Using PBEsol in VASP, the biaxial strain in the (001) plane is varied until the minimum optical phonon frequency of Rb2Pt3S4 (Fmmm) lies within 0.50 cm⁻¹ of 58.98 cm⁻¹. Runs are possible at -3, -2, -1 and 0 % only, so the answer has to be one of these settings.

At 0 %, the first run yields 49.37 cm⁻¹. A value below the target came from the very first run, which used an extreme setting. Only the settings on the opposite side are left, and -1 % is tried next, giving 52.51 cm⁻¹. From a linear estimate through the last two runs, the target lies near -3.1 %, so the next run is at -3 %, the closest setting available. It gives 58.85 cm⁻¹. With this value inside the tolerance, the search stops after three runs.